### Selecting from crystals that contain titanium by density of states near the Fermi level

This search covers 10 crystals that contain titanium and targets a density of states near the Fermi level of 0.267 states/eV per atom within 0.010 states/eV per atom. The density of states near the Fermi level is calculated for each candidate in turn, with PBEsol in VASP.

From earlier calculations, the candidates have the following values of mean nearest-neighbour distance.

```
candidate	structure	mean nearest-neighbour distance (Å)
HfTi3N4	Cmmm	2.13
Ti2VC3	Immm	2.10
TiWPS	P-6m2	2.44
HfTiIr2Si4	Pm	2.42
ZrTiCr2N4	Pmm2	2.07
Ti2Si	P-62m	2.56
TiTaRe2	Pmmm	2.68
TiTa2N3	Amm2	2.18
TiO	NiAs type	2.14
TiMnSi2	Pmn2_1	2.40
```

Earlier results for crystals that contain titanium show that those with a larger mean nearest-neighbour distance mostly have a higher density of states near the Fermi level, which guides our choice among them.

The first result, for HfTiIr2Si4, is 0.548 states/eV per atom. To bring the value down, the search moves to a smaller mean nearest-neighbour distance and takes ZrTiCr2N4 (2.07 Å), which gives 0.262 states/eV per atom. This is the crystal we were after, which completes the search.